Worked problem: a target formation energy among crystals of space group Cmm2

Sought is a crystal among 12 crystals of space group Cmm2 whose formation energy lies within 0.100 eV/atom of -2.419 eV/atom. Calculations use PBEsol in Quantum ESPRESSO, one candidate after another. For each candidate, earlier calculations provide the mean nearest-neighbour distance:

```
candidate   mean nearest-neighbour distance (Å)
AlGa3As2N2                               2.1002
TiTaW2                                   2.7155
Si5Sn2C                                  2.2017
TiNbV2O8                                 1.9075
W2SiGeO8                                 1.8500
MnFe7B4                                  2.1146
ZrSi2GeO8                                1.8209
Ba2CaTi3O9                               2.0426
WMoO6                                    1.7802
Nb2VWO8                                  1.9661
ZrCo5IrGe6                               2.4251
Hf2NbFeO8                                1.9974
```

To choose the next candidate, use the trend seen earlier for crystals of space group Cmm2: those with a larger mean nearest-neighbour distance mostly have a higher formation energy. The search begins with TiNbV2O8, which gives -2.694 eV/atom. The result lies below the target, so Nb2VWO8, whose mean nearest-neighbour distance is larger at 1.9661 Å, is tried. It gives -2.447 eV/atom. Match found. The search is complete after two runs.